### Determination of the biaxial strain in the (0001) plane at which GaIn2N3 (P-3m1) attains a specified mean nearest-neighbour distance

A value of the biaxial strain in the (0001) plane is sought for which GaIn2N3 (P-3m1) has a mean nearest-neighbour distance of 2.244 Å, within 0.002 Å. The mean nearest-neighbour distance is calculated with PBEsol using Quantum ESPRESSO. Runs are limited to the following settings: 0, +1, +2 and +3 %.

Starting at 0 %, the calculation yields 2.232 Å.

So far the value is too low. It is known that stretching a crystal usually moves its atoms apart, and the search is therefore moved to +1 %, where 2.244 Å results.

The result agrees with the target, 2.244 Å, to within the tolerance. The search is therefore stopped.